Target: a density of 5.038 g/cm³ ± 0.010 g/cm³ for Sc4InN5 (R-3m). The setting varied is biaxial strain in the (0001) plane, and each run is a PET-OMat-S calculation in UPET 0.3.1. The available settings are limited to 0, +1, +2 and +3 %.

The first run, at 0 %, gives 5.121 g/cm³.
The current value is too high, and stretching a crystal usually lowers its density. The search therefore continued with +1 %, which produced 5.043 g/cm³.
The value is accepted, being within the tolerance, and the search ends.